Target: a minimum optical phonon frequency of 101.5 cm⁻¹ for WMo3 (Cmmm), within 0.5 cm⁻¹, to be reached by adjusting the strain along [010] under uniaxial stress. Runs use r2SCAN in VASP. We can run at -4.5, -3, -1.5 and 0 %, nothing in between.

A first calculation at 0 % yields 105.0 cm⁻¹. Since the first run was at the end of the range and already came out too high, the search can move in one direction only. −3 % gives 98.2 cm⁻¹. The last two runs give a linear estimate of about −1.5 %. Nearest available: −1.5 %, with 101.7 cm⁻¹. Close enough to 101.5 cm⁻¹, and the search stops here.